Search for the biaxial strain in the (100) plane that brings the volume per atom of Al2Ru (Fddd) to 13.962 Å³, within 0.020 Å³. The values are calculated with r2SCAN in the unnamed code. Only the following settings are available: -1, -0.5, 0, +0.5 and +1 %.

First run: -1 %, giving 13.538 Å³. Because stretching a crystal usually gives it more volume and the current value is too low, the next setting to try is 0 %. This yields 13.744 Å³. Draw a straight line through the last two results. It meets the target at roughly +1.06 %. Next run: +1 %, giving 13.951 Å³. That meets the tolerance, and the search stops after three runs.